Out of 10 crystals that contain hafnium, we wanted the one whose maximum zone-centre phonon frequency without LO shift is 364 cm⁻¹, give or take 6 cm⁻¹. Each candidate was calculated in turn with SevenNet-l3i5, using SevenNet 0.13.0. Previous calculations provide the mean nearest-neighbour distance of all candidates, as follows:

| candidate | mean nearest-neighbour distance (Å) |
|---|---|
| Ba3HfSn2O9 (P4/mmm) | 2.2657 |
| Hf2AlC3 (P-3m1) | 2.2653 |
| ZrHfSiN3 (P3m1) | 2.0887 |
| Zr2Hf2Si3Ge (Pm) | 2.6126 |
| Hf2GeO6 (Immm) | 2.1366 |
| NaLaHf2O6 (P4/mmm) | 2.2091 |
| Zr2Hf3C5 (Immm) | 2.3317 |
| HfVSiC (R3m) | 2.2436 |
| Ba2HfPbO6 (P4/mmm) | 2.2877 |
| SrZrHfPbO6 (Pm) | 2.1631 |

Earlier results for crystals that contain hafnium show that those with a larger mean nearest-neighbour distance mostly have a lower maximum zone-centre phonon frequency without LO shift. That gives a sensible way to choose which candidate to try.

Starting with HfVSiC, the calculated maximum zone-centre phonon frequency without LO shift is 621 cm⁻¹. Too high, so the next choice is a crystal whose mean nearest-neighbour distance is larger. That is Zr2Hf2Si3Ge, at 2.6126 Å, and it comes out at 366 cm⁻¹. This crystal is the answer, since its result is within the tolerance of the target.